Selecting from crystals of space group P4_2/mnm by minimum direct gap

A minimum direct gap of 2.8 eV, within 0.1 eV, is sought among 9 crystals of space group P4_2/mnm, calculating the candidates one by one with r2SCAN in GPAW.

Earlier calculations supply the mean nearest-neighbour distance of the candidates, which the table below collects.

| candidate | mean nearest-neighbour distance (Å) |
|---|---|
| ZnS | 2.2996 |
| SiC | 1.8620 |
| Ga3Fe | 2.3543 |
| HfO2 | 2.0889 |
| In3Ru | 2.6668 |
| AlP | 2.3557 |
| Ga3Ru | 2.4405 |
| GeO2 | 1.8796 |
| Ga3Os | 2.4505 |

For crystals of space group P4_2/mnm, earlier results show that a larger mean nearest-neighbour distance mostly goes with a smaller minimum direct gap, and this guides the choice. The calculation for AlP, taken first, yields 2.2 eV. Since the result is too low, ZnS is taken next, with its smaller mean nearest-neighbour distance of 2.2996 Å. It gives 2.9 eV. This crystal is therefore the one sought, found after two runs.